The aim was to find the biaxial strain in the (0001) plane for which the Fermi velocity of MnFeTe2 (P-3m1) equals 4.61 ×10⁵ m/s to within 0.01 ×10⁵ m/s. To this end, r2SCAN+rVV10 calculations were run with VASP. Structural relaxation had been performed with PBEsol before the calculations reported here. Only the settings -1, -0.5, 0, +0.5 and +1 % can be used for the runs.

At 0 %, a value of 4.56 ×10⁵ m/s was obtained in the first run. The first value lies below the target. To establish which way to proceed, a second run was carried out at +0.5 %. The result was 4.52 ×10⁵ m/s.

According to a straight line through the last two runs, the target lies at about -0.63 %. The closest setting available, -0.5 %, gave 4.59 ×10⁵ m/s. Drawing a straight line through the last two points yields about -0.79 % for the target. The next run was therefore performed at -1 %, giving 4.61 ×10⁵ m/s. This lies within the tolerance, and the search is ended.

A record of the runs, in the order in which they were made, is given below.

\begin{tabular}{lr}
\hline
strain (\%) & mean Fermi velocity (×10⁵ m/s) \\
\hline
0 & 4.56 \\
0.5 & 4.52 \\
-0.5 & 4.59 \\
-1 & 4.61 \\
\hline
\end{tabular}